### Target net spin moment per atom among crystals that contain cobalt

The aim is to find, among 13 crystals that contain cobalt, a crystal whose net spin moment per atom is 1.16 μB within 0.06 μB. Each candidate is calculated in turn with RPBE in GPAW. The geometries used here come from an earlier relaxation with PBEsol.

Earlier calculations provide the density of states near the Fermi level for every candidate. The following table collects these values.

\begin{tabular}{lrr}
\hline
candidate & structure & DOS within 0.2 eV of the Fermi level (states/eV per atom) \\
\hline
CoCu3 & Pmm2 & 0.83 \\
CoNiCu2 & P4mm & 0.70 \\
CaCoNiAs2 & I-4m2 & 0.73 \\
ScInCo6N2 & P4/mmm & 0.57 \\
Fe2Co3Pt3 & R-3m & 0.94 \\
Mn2Co3Pd & P3m1 & 1.20 \\
Al2CoPt & P4/mmm & 0.31 \\
Al5CoNi2Ru & Pmm2 & 0.71 \\
Co2Ir & CdI2 type & 1.29 \\
Fe2Co3Ni3 & R-3m & 1.36 \\
CoCu & WC type & 0.95 \\
AlCoCu2 & P4mm & 0.50 \\
Co3Sn2SeO & R3m & 0.41 \\
\hline
\end{tabular}

The choice of candidates is guided by earlier results for crystals that contain cobalt. In these, the net spin moment per atom is mostly larger when the density of states near the Fermi level is higher. The first calculation, for AlCoCu2, gives 0.04 μB. This result is too low, so the next candidate should have a higher density of states near the Fermi level. It is Mn2Co3Pd, with a density of states near the Fermi level of 1.20 states/eV per atom, and gives 0.92 μB. The value lies below the target. The next choice is Fe2Co3Ni3, with a higher density of states near the Fermi level of 1.36 states/eV per atom. It gives 1.53 μB. The last two results, joined by a straight line, point to a density of states near the Fermi level of about 1.26 states/eV per atom. Co2Ir is nearest among those left (1.29 states/eV per atom) and gives 1.14 μB. The crystal therefore meets the target. No further candidates were examined.